We search for the share of O replaced by N that brings the gap between filled and empty levels of MgZnGeO4 (C2/m) to 0.4 eV, within 0.1 eV, using optB88-vdW calculations in SIESTA. All structures had been relaxed with PBE before these calculations. Results can be obtained for 0, 4.17, 6.25 and 12.5 %, but not for intermediate or other settings.

The run at 0 % comes first and gives 2.3 eV.
With the value of the first run too high at the extreme setting, the search can proceed in one direction only. It continues with 6.25 %, giving 0.1 eV.
The results at 0 % and 6.25 % bracket the target. A run at 4.17 %, between them, gives 0.4 eV.
The result meets the target of 0.4 eV within tolerance, so the search stops here, after three runs.